The question was at which thickness of a film with (110) faces the ionisation energy of BaSe (rock salt) reached 4.250 eV, within 0.020 eV. We answered it with PBE calculations in GPAW 26.7.0. We could run the calculations at 4.7, 9.4, 14.1 and 18.9 Å and at no other settings.

The first run was at 14.1 Å. It gave 3.897 eV. The result fell short. We needed a second point, so we ran at 9.4 Å. The value was 3.969 eV. Still short of the target, but in the right direction. We continued to 4.7 Å, which gave 4.258 eV. This lay within the tolerance of the target, so we stopped.